**Screening of crystals of three elements for a target refractive index**

To identify a crystal with a refractive index of 1.981 (tolerance 0.010) among 9 crystals of three elements, GAM calculations were run in VASP 6.6.1 for one candidate at a time. Values of the band gap from earlier calculations are given for all candidates in the table that follows.

\begin{tabular}{lrr}
\hline
candidate & structure & band gap (eV) \\
\hline
SrCa2S3 & P-3m1 & 2.705 \\
AlAgO2 & P6\_3/mmc & 1.502 \\
CuPN2 & I-42d & 2.224 \\
AgPN2 & I-42d & 2.148 \\
NaPN2 & I-42d & 4.876 \\
SrCa2Se3 & P-3m1 & 2.263 \\
SrCa2Te3 & P-3m1 & 1.765 \\
Mg6Se5S & C2/m & 1.909 \\
AlCuS2 & P6\_3/mmc & 1.857 \\
\hline
\end{tabular}

The choice was guided by earlier results for crystals of three elements, in which a larger band gap mostly went with a lower refractive index. For CuPN2, the first crystal calculated, the result was 2.420. The result was too high, so a crystal with a larger band gap was chosen next: NaPN2, with a band gap of 4.876 eV. It gave 1.978. This crystal was therefore the one sought, and the search ended.